### Selecting from crystals of two elements by band gap

Among 11 crystals of two elements, one with a band gap of 0.83 eV (tolerance 0.20 eV) is sought. The band gap is calculated candidate by candidate using LDA in GPAW 26.7.0. Structural relaxation was carried out separately, with r2SCAN+D3(BJ), before these values were calculated. For each candidate, the mean atomic mass is known in advance:

| candidate | structure | mean atomic mass (u) |
|---|---|---|
| BSe | R-3m | 44.89 |
| HfS3 | P2_1/m | 68.67 |
| TiS3 | P2_1/m | 36.01 |
| GeF4 | C2/c | 29.72 |
| BeCl2 | CdI2 type | 26.64 |
| TiTe3 | P2_1/m | 107.67 |
| CF4 | C2/c | 17.60 |
| RuO4 | C2/c | 33.01 |
| P2O3 | Fd-3m | 21.99 |
| MgCl2 | Pmma | 31.74 |
| TiSe3 | P2_1/m | 71.20 |

Earlier results for crystals of two elements show that those with a higher mean atomic mass mostly have a smaller band gap, which guides the choice of candidate.

1. The first calculation, for TiSe3, gives a band gap of 0.00 eV.
2. The result falls short of the target, so a crystal with a lower mean atomic mass is needed. HfS3, with 68.67 u, gives 0.86 eV.

The search is complete after two runs, as this is the crystal sought.